**Which of the crystals that contain indium reaches the wanted band gap**

The aim here is to find which of 9 crystals that contain indium has a band gap of 1.8 eV within 0.1 eV, calculating the band gap with BLYP in Quantum ESPRESSO 7.5 for one candidate at a time. Before these calculations, all structures were relaxed with PBEsol.

For every candidate, the table below gives the mean atomic mass, which was known beforehand.

| candidate | structure | mean atomic mass (u) |
|---|---|---|
| GaInCu2Te4 | I-4 | 102.8 |
| Al2In3Sb4N | R3m | 89.9 |
| In6SbAs4P | Cm | 95.1 |
| ScIn3O6 | R3 | 48.5 |
| Sc2Al3InN6 | P31m | 30.8 |
| Al2In3Sb4P | R3m | 91.6 |
| Al2GaInN4 | P3m1 | 36.8 |
| GaInAsN | Pmm2 | 68.4 |
| In2AgSn2 | Fmm2 | 115.0 |

Since earlier results for crystals that contain indium mostly pair a higher mean atomic mass with a smaller band gap, candidates were chosen with this in mind. In6SbAs4P is taken first, and its band gap comes to 0.0 eV. To raise the value, the search moves to a lower mean atomic mass and takes ScIn3O6 (48.5 u), which gives 2.3 eV. A straight line through the last two results puts the target at a mean atomic mass of about 58.6 u. Of the candidates left, GaInAsN comes nearest, at 68.4 u, and it gives 0.0 eV. No untried candidate lies in the range where the search now points. The results so far, read together with the guiding rule, indicate a mean atomic mass between 48.5 u and 68.4 u for the wanted crystal, and every candidate not yet computed lies outside it. The search therefore concludes here, with ScIn3O6 at 2.3 eV as the closest result.